The question: at which biaxial strain in the (001) plane does the minimum direct gap of H4SeCN2 (P-42_1m) reach 6.66 eV, within 0.01 eV? We answer it with DD-r2SCANH calculations in the unnamed plane-wave code. Before these calculations, the structures had been relaxed with HSE06+D3. Runs are possible only at 0, +1, +2 and +3 %.

We start at 0 %. The result is 6.49 eV. As the first run was made at an end of the range and fell short, there is just one direction left to explore. Trying +1 % gives 6.57 eV. Draw a straight line through the last two points. It hits the target near +2.1 %. The next run is at +2 % and gives 6.61 eV. A straight line through the last two runs reaches the target at about +3.2 %. The nearest available setting is +3 %. It gives 6.66 eV. That is close enough to 6.66 eV. We stop here.